The question was at which biaxial strain in the (110) plane the strain normal to the plane of Ag (fcc) comes to 1.483 %, within 0.100 %. I answered it by calculations with EAM in LAMMPS. Please keep in mind that the runs are restricted to -1.5, -0.75, +0.75 and +1.5 %.

The calculation at -0.75 %, the first of the series, gave 0.683 %.

With the result too low, I relied on the fact that a crystal that is stretched in a plane usually gets thinner across it. That points towards -1.5 %, which gave 1.441 %. With this result the target is met within the tolerance, after two runs.